# Selecting from crystals of four elements by minimum direct gap

The aim is to find, among 10 crystals of four elements, a crystal whose minimum direct gap is within 0.200 eV of 1.524 eV. Each candidate is calculated in turn with PBEsol in Quantum ESPRESSO. Previously calculated mean nearest-neighbour distances of the candidates are given in the table below.

| candidate | structure | mean nearest-neighbour distance (Å) |
|---|---|---|
| Zr2SiGeO8 | I-4m2 | 1.7636 |
| K2AgSbBr6 | Fm-3m | 2.9659 |
| CaAlSbS | R3m | 2.5029 |
| LiTlGeF6 | F-43m | 1.9781 |
| ScAl2GaN4 | P-42m | 1.9377 |
| Y3Sc2AlN6 | Cm | 2.2277 |
| Ba2TaSbO6 | R-3 | 2.1637 |
| Sr2AgAuO4 | C2/m | 2.1589 |
| SrCaSb4O12 | P-31m | 2.0589 |
| Li4PbSe2I2 | P4/mmm | 2.6588 |

Among crystals of four elements, a larger mean nearest-neighbour distance has mostly gone with a smaller minimum direct gap in earlier results. The choice is guided by this.

For the first candidate, ScAl2GaN4, the minimum direct gap is 3.346 eV.

The value exceeds the target, so CaAlSbS, with a larger mean nearest-neighbour distance of 2.5029 Å, comes next and gives 1.585 eV.

The search therefore ends here, with this crystal as the one sought.